At which shear strain between [11-20] and [0001] does the mean nearest-neighbour distance of Hf2SiC (R-3m) reach 2.4015 Å, within 0.0010 Å? Calculations with PBE in VASP 6.6.1 answer this. Runs could be performed at 0, +1.12, +2.25 and +3.38 % and at no other settings.

Starting at 0 %, the value obtained is 2.4142 Å. With the first run placed at the extreme end of the range and its result too high, the search could only move in one direction. +1.12 % was therefore tried next, giving 2.4076 Å. Drawing a straight line through the last two results puts the target near +2.2 %, so the next run is at +2.25 %, the closest setting available. It gives 2.4008 Å. That result is within the tolerance, and no further runs were needed.